Looking for the biaxial strain in the (100) plane that gives ZrSiO4 (I4_1/amd) the wanted volume per atom

Task: tune the biaxial strain in the (100) plane until ZrSiO4 (I4_1/amd) has a volume per atom of 10.98 Å³, within 0.01 Å³. All runs are PET-OMAD-S in UPET. The available settings are limited to 0, +0.5, +1 and +1.5 %, and the answer must be sought among these.

Starting point 0 %, result 10.90 Å³. +1 % is the next setting to try, since the current value is too low and stretching a crystal usually gives it more volume. It comes out at 11.07 Å³. A straight line through the last two runs hits the target at about +0.47 %. The nearest available setting is +0.5 %, which gives 10.98 Å³. That matches 10.98 Å³ within the tolerance. Search finished.